### Pressure needed to reach a target minimum direct gap in BaZrAl2O6 (P2_1/m)

We look for the pressure at which the minimum direct gap of BaZrAl2O6 (P2_1/m) equals 5.36 eV, allowing a tolerance of 0.01 eV. The answer comes from calculations with GLLB-SC in GPAW. All structures were first relaxed with PBEsol. Only then were the listed properties calculated, with a different method. The runs were limited to 0, 1.5, 3 and 6 GPa, and any answer has to be chosen from among these settings.

The search starts at 0 GPa, and the value there is 5.42 eV.

The search began at one boundary of the settings, where the value proved too high. Moving to the only side left, it tries 1.5 GPa and finds 5.39 eV.

Drawing a straight line through the last two points gives about 3.0 GPa for the target. The nearest setting we can use is 3 GPa. It gives 5.36 eV.

This is close enough to 5.36 eV to stop, after three runs in total.

All runs discussed so far are collected in the following table, in the order they were made.

```
pressure (GPa),minimum direct gap (eV)
0,5.42
1.5,5.39
3,5.36
```